## Adjusting biaxial strain in the (0001) plane to bring V3In3N8 (P-6) to a target volume per atom

Aim of these runs: find the biaxial strain in the (0001) plane at which the volume per atom of V3In3N8 (P-6) comes to 14.356 Å³ within 0.020 Å³. Method: PET-OMat-S+D3(BJ), program: UPET 0.3.1. My calculations are restricted to -2.4, -1.6, -0.8 and 0 %, so the answer has to come from those runs.

Run 1, at 0 %, gives 14.798 Å³. The value so far is too high. Since stretching a crystal usually gives it more volume, I moved to -1.6 %, which gives 14.491 Å³. From a straight line through the last two runs the target should lie at about -2.30 %. At -2.4 %, the closest I can use, I get 14.344 Å³. That is within the tolerance. At -2.4 % the value is 14.344 Å³, reached after three runs.